Which share of In replaced by Al gives Ga3In5N8 (P-4) the wanted lattice parameter c

At which share of In replaced by Al does Ga3In5N8 (P-4) have a lattice parameter c of 9.679 Å, within 0.040 Å? The calculations below, done with PBE in VASP, answer this. Runs are possible only at 0, 20, 60, 80 and 100 %.

At 60 %, the first run gives 9.234 Å.
The value is too low. With only one run the direction is unknown, so I tried 0 %, which gives 9.661 Å.
The result is within the tolerance. The search is finished after two runs.